# Screening crystals of space group R3m for a target mean nearest-neighbour distance

The task is to find, among 8 crystals of space group R3m, one with a mean nearest-neighbour distance of 2.6188 Å to within 0.0200 Å. I run PBE in VASP 6.6.1 for one candidate after another. The candidates and their known mean atomic mass are as follows.

<table>
<tr><th>candidate</th><th>mean atomic mass (u)</th></tr>
<tr><td>Mg2Zn5O7</td><td>35</td></tr>
<tr><td>Zr2HfCrN4</td><td>59</td></tr>
<tr><td>Al2In3BiAs4</td><td>91</td></tr>
<tr><td>Ba4Ti3SnO12</td><td>50</td></tr>
<tr><td>MnCdS2</td><td>58</td></tr>
<tr><td>In5SbAsP3</td><td>86</td></tr>
<tr><td>GaSbAs2</td><td>85</td></tr>
<tr><td>Al4In4SbAs3P4</td><td>65</td></tr>
</table>

Earlier results for crystals of space group R3m show that those with a higher mean atomic mass mostly have a larger mean nearest-neighbour distance. I use this to choose the next candidate.

First I calculate Mg2Zn5O7 and get 1.9967 Å. Too low, so I move to a higher mean atomic mass and pick In5SbAsP3 (86 u). The result is 2.6239 Å. This is the crystal I was looking for, so the search ends here.